We search 11 crystals of four elements for a formation energy of -1.6726 eV/atom within 0.0500 eV/atom, running PBE in Quantum ESPRESSO on one candidate after another.

We already know the volume per atom of each candidate from earlier calculations, listed here.

```
candidate	volume per atom (Å³)
LiAlPb2O6 (P4/mmm)	14.5
Ta2WCN2 (Amm2)	11.5
ZnCd3Te3Se (R3m)	32.9
Mn2ZnAl4Ni (Pmmm)	13.4
AlGaCu2O4 (P-6m2)	10.8
TiCdSO2 (P4/mmm)	15.0
LiMnPO4 (R-3)	12.2
Cd4Te2SeS (C2/m)	25.2
InAgIr4O8 (F-43m)	13.1
ZnCd2TeSe2 (P3m1)	29.7
ScNi6AsP3 (P-6m2)	12.6
```

Among crystals of four elements, those with a larger volume per atom mostly have a higher formation energy, according to earlier results. We use this to choose the next candidate.

Starting with ScNi6AsP3, we obtain -0.5995 eV/atom. The result exceeds the target. We move to a smaller volume per atom and take AlGaCu2O4 (10.8 Å³), which yields -1.6587 eV/atom. This crystal meets the target of -1.6726 eV/atom, so the search ends after two runs.